Tuning the band gap of Mg2Cd2TeSe3 (P3m1) by thickness of a film with (11-20) faces

At which thickness of a film with (11-20) faces does the band gap of Mg2Cd2TeSe3 (P3m1) reach 2.15 eV, within 0.04 eV? Calculations with RPBE in SIESTA 5.4.2 answer this. Geometries were taken from a prior relaxation with PBE. Runs are available only at 4.4, 6.6, 8.8 and 11 Å.

Starting at 4.4 Å gives a value of 2.83 eV. The starting setting lay at the limit of the range, and its value exceeded the target. All remaining candidates lay on one side of it. 8.8 Å was tried next and gave 2.15 eV. The target of 2.15 eV is met within the tolerance, and the search is complete.